Finding the biaxial strain in the (10-10) plane that gives CdCO3 (R-3c) a target volume per atom

The task was to determine at which biaxial strain in the (10-10) plane CdCO3 (R-3c) has a volume per atom of 11.367 Å³ to within 0.020 Å³. I answered it with PBE+D3 runs in SIESTA. Only the settings -3.6, -2.4, -1.2 and 0 % are open to me for calculations.

At -1.2 %, the first result was 11.648 Å³.

At this point the result is too high. I know that stretching a crystal usually gives it more volume, so the next setting to try is -3.6 %. It gave 11.368 Å³. The result lies within the tolerance of the target, so no further runs are needed.